## Screening crystals of space group I-42m for a target formation energy

We search 13 crystals of space group I-42m for one with a formation energy of -2.99 eV/atom. A deviation of up to 0.10 eV/atom is accepted. Each candidate is calculated in turn with MACE-MPA-0 in MACE.

The mean nearest-neighbour distance of every candidate is known from earlier calculations. It is shown below.

| candidate | mean nearest-neighbour distance (Å) |
|---|---|
| CaZr2PbO6 | 2.21 |
| ZnAu2SnSe4 | 2.56 |
| Mg4SnPbP4 | 2.72 |
| In4SbAs3 | 2.71 |
| MnCu2SnSe4 | 2.48 |
| Pd4Se3O | 2.28 |
| Zr3TiSe8 | 2.60 |
| GaCd2AgS4 | 2.41 |
| SrZr2PbO6 | 2.23 |
| Li2HgSiSe4 | 2.42 |
| SrCaZr2O6 | 2.20 |
| Zr3TiS8 | 2.46 |
| Zr3TiO8 | 2.00 |

Earlier results for crystals of space group I-42m help here. In them, mean nearest-neighbour distance and formation energy mostly increase together. The choice of candidate follows from this.

The first candidate is Zr3TiSe8. Its formation energy comes out at -1.02 eV/atom.

The value is too high. We therefore choose a crystal with a smaller mean nearest-neighbour distance. That crystal is Pd4Se3O, with 2.28 Å. It gives -0.33 eV/atom.

With Pd4Se3O, the value moved the wrong way. The rule of thumb does not hold here. The mean nearest-neighbour distance alone does not decide the result. We continue. Since the result is too high, the next candidate has a smaller mean nearest-neighbour distance. It is Zr3TiO8, whose mean nearest-neighbour distance is 2.00 Å. The calculation gives -3.42 eV/atom.

Since the result is too low, the next candidate has a larger mean nearest-neighbour distance. It is SrCaZr2O6, whose mean nearest-neighbour distance is 2.20 Å. The calculation gives -3.37 eV/atom.

The value lies below the target. So the next candidate should have a larger mean nearest-neighbour distance. We take SrZr2PbO6, whose mean nearest-neighbour distance is 2.23 Å. The result is -2.99 eV/atom.

The value meets the target of -2.99 eV/atom. The search ends with this crystal.